# Tuning the mean nearest-neighbour distance of Cu2PbPN (P4/mmm) by pressure

Task: find the pressure at which Cu2PbPN (P4/mmm) has a mean nearest-neighbour distance of 2.2447 Å ± 0.0020 Å, using PBE in GPAW. Runs can be done only at 0, 2, 4 and 6 GPa.

The first run, at 4 GPa, gives 2.2301 Å.
The current result is too low. Because pressure usually brings the atoms closer together, the step goes to 2 GPa. It gives 2.2440 Å.
The result is close enough to 2.2447 Å, and the search ends here.